Which of 8 crystals that contain iodine has an effective hole mass of 0.66 mₑ, within 0.02 mₑ? Candidates were calculated one after another with WC in FLEUR. Structural relaxation had been carried out beforehand with PBE.

The band gap of each candidate, known from earlier calculations, is listed in the following table.

| candidate | band gap (eV) |
|---|---|
| Cs2IF (P4/mbm) | 3.15 |
| Li4AgI5 (I4/mmm) | 1.40 |
| Ca2PI (R-3m) | 1.62 |
| Mg2AsI (R3m) | 0.64 |
| Tl5ICl4 (P4/mmm) | 2.11 |
| Li4PbSe2I2 (P4/mmm) | 0.79 |
| CsKICl (R3m) | 3.79 |
| AgI (rock salt) | 0.60 |

For crystals that contain iodine, earlier results indicate that the effective hole mass is mostly larger where the band gap is larger. This served as a guide in the search.

1. With Cs2IF as the first candidate, the effective hole mass is 0.85 mₑ.
2. With the value above the target, we turned to Tl5ICl4, whose band gap is smaller at 2.11 eV, giving 0.78 mₑ.
3. Being too high, the value calls for a smaller band gap. For Ca2PI, with 1.62 eV, the result is 0.66 mₑ.

This crystal is therefore the one sought, and the search ended after three runs.